Using PBEsol in GPAW 26.7.0, I searched for the pressure at which the calculated band gap of MoTe2O9 (P-3m1) equals 0.46 eV to within 0.03 eV. Calculations can be carried out only at the following settings: 0, 3, 6 and 9 GPa.

The first run, at 0 GPa, gave 0.27 eV.

My first run, at an end of the range of settings, fell short of the target. With every remaining setting on one side of it, I continued with 3 GPa and obtained 0.45 eV. This is close enough to 0.46 eV to fall within the tolerance, so no further runs were needed.